The question is which of 10 crystals that contain tin has a formation energy of −2.28 eV/atom, within 0.09 eV/atom. The formation energy is calculated with RPBE in SIESTA, one candidate at a time.

Below is the volume per atom of each candidate, taken from earlier calculations.

```
candidate   structure  volume per atom (Å³)
La3Sn2N3O4       Immm                15.550
ZrSn3S8          R-3m                25.463
Ni3Sn2S2         R-3m                17.582
SiGe2Sn            Cm                26.905
HfSi2SnO8        Immm                10.604
ZrGe2Sn         P-4m2                31.405
ZrTiSn2O6        Amm2                15.366
Si2SnO6            C2                14.860
WSnO5              Pm                14.237
HfTi2SnO8        Imm2                12.031
```

Earlier results for crystals that contain tin point to a rule that holds for most of them: a larger volume per atom goes with a higher formation energy. The candidates were picked on that basis. First candidate: La3Sn2N3O4, giving −1.55 eV/atom. Too high. I moved to a smaller volume per atom with HfSi2SnO8 (10.604 Å³), which gives −2.26 eV/atom. So this crystal is the one that was wanted, and no further candidates need to be checked.